The goal here is to find the biaxial strain in the (110) plane at which TiRe2Mo (Heusler) has a maximum zone-centre phonon frequency without LO shift of 300 cm⁻¹, within 2 cm⁻¹. We answer this with PBE, using the unnamed code. Keep in mind that the settings are fixed in advance. Only -3, -2, -1 and 0 % can be used.

We start at 0 %. This gives 275 cm⁻¹. The first run used a setting at one end of the range, and its value came out too low. Only settings on one side remain, so the next run uses -2 %. It gives 299 cm⁻¹. This meets the tolerance, and the search finishes.